To find the biaxial strain in the (100) plane at which WMoTe2S2 (Cm) has a density of 7.18 g/cm³ (within 0.01 g/cm³), I ran a series of rev-vdW-DF2 calculations with CP2K 2026.2. We can run the calculation at -0.75, 0, +0.75 and +1.5 % and at no other setting.

At 0 %, the first result is 7.31 g/cm³. The value so far is too high, and since stretching a crystal usually lowers its density, the next setting to try is +0.75 %, which gives 7.25 g/cm³. A straight line through the last two runs reaches the target at about +1.63 %. The nearest available setting is +1.5 %, which gives 7.18 g/cm³. The result is within the tolerance, which ends the search after three runs.